Biaxial strain in the (0001) plane required for a target band gap in NiCl2 (R-3m)

For NiCl2 (R-3m), runs with r2SCAN+rVV10 in VASP were used to locate the biaxial strain in the (0001) plane that gives a band gap of 2.19 eV ± 0.01 eV. Results exist for the settings -2, -1, 0, +1 and +2 % only. Intermediate settings were not computed.

At +1 %, the initial calculation yields 2.17 eV.

The value is lower than required. A second run, at +2 %, is needed to see which way it changes, and it gives 2.19 eV. The result is close enough to 2.19 eV, so no further runs are needed. The search took two runs.